The target is a band gap of 3.1 eV for ScIn3O6 (R3), with a tolerance of 0.1 eV. We vary the share of In replaced by Al and compute each setting with PBE in CP2K. We first relax all structures with PBEsol and then run the calculations on them. We restrict the calculations to the settings 0, 33.3, 50, 83.3 and 100 %, since the setup admits no others.

We start at 83.3 % and obtain 4.3 eV.

Too high. A single run gives no direction, so we add a run at 100 %, which yields 5.2 eV.

Drawing a straight line through the last two results, we expect the target at about 61 %. The run at 50 %, the nearest setting, yields 3.1 eV.

This is close enough to the target of 3.1 eV, and the protocol ends after three runs.